A search among single layers for a given effective electron mass

The aim is to identify, among 10 single layers, one with an effective electron mass of 0.65 mₑ within 0.02 mₑ. The candidates are calculated one after the other with r2SCAN in VASP 6.6.1. All calculations were performed on structures that had been relaxed with PBEsol beforehand.

The band gap of each candidate is known from earlier calculations and is listed in the table below.

| candidate | band gap (eV) |
|---|---|
| SbAs3Te3Se3 | 0.741 |
| GaInSeS | 2.303 |
| Zr2SeS3 | 1.028 |
| Bi3SbTe3Se3 | 1.159 |
| GaInS2 | 2.586 |
| ZrMo2O8 | 3.710 |
| MgZnSn6O8 | 3.050 |
| Bi4Sb2Te9 | 1.042 |
| Bi4Sb2Te3S6 | 0.918 |
| ZnSn3O4 | 2.951 |

The choice is guided by a trend seen in earlier results for single layers: among them, a larger band gap mostly goes with a larger effective electron mass.

1. The search begins with GaInSeS, and its effective electron mass is found to be 0.23 mₑ.
2. To raise the result, a crystal with a larger band gap is required, and ZrMo2O8, with 3.710 eV, is selected. It gives 0.66 mₑ.

With this, the crystal that was sought has been found.